Search among crystals that contain manganese for a target maximum atomic spin moment

Goal: among 10 crystals that contain manganese, a crystal with a maximum atomic spin moment of 1.046 μB (within 0.080 μB). Each candidate was run singly with AM05 in VASP 6.6.1. The table below records the mean nearest-neighbour distance of the candidates, taken from earlier calculations.

| candidate | mean nearest-neighbour distance (Å) |
|---|---|
| MnAu2 (I4/mmm) | 2.7321 |
| MnS2 (Pnnm) | 2.2046 |
| MnRh2Ge (Heusler) | 2.5924 |
| MnAgPtGe (F-43m) | 2.7030 |
| MnPtSb (half-Heusler) | 2.6559 |
| NbMnP2 (P-3m1) | 2.3532 |
| MnFeCo3Ni3 (P4mm) | 2.4421 |
| MnNi2Pd3Ge3 (Amm2) | 2.4642 |
| MnPdGe (P-62m) | 2.5453 |
| MnGaRh2 (Heusler) | 2.5818 |

Among crystals that contain manganese, a larger mean nearest-neighbour distance had mostly gone with a larger maximum atomic spin moment in earlier results. The search was steered by this. Started with MnAu2, which gave 3.748 μB. Above target, so the search went to MnS2, whose mean nearest-neighbour distance of 2.2046 Å is smaller. Result: 1.086 μB. Its result lay within the tolerance, so this was the crystal looked for. The search ended after two runs.